## Search over biaxial strain in the (110) plane for a wanted band gap in RbBr (rock salt)

At which biaxial strain in the (110) plane does the band gap of RbBr (rock salt) reach 4.60 eV, within 0.01 eV? Answered by r2SCAN calculations in Quantum ESPRESSO. Relaxation of the structures was done earlier, with PBE. Only -1.5, 0, +1.5 and +3 % are available as settings.

Run 1, at 0 %, gives 4.66 eV. The value is above target. One run does not show which way to go, so +3 % is tried next, giving 4.52 eV. The last two points, joined by a straight line, give about +1.3 %. Closest available is +1.5 %, giving 4.59 eV. This is within tolerance, and the search ends after three runs.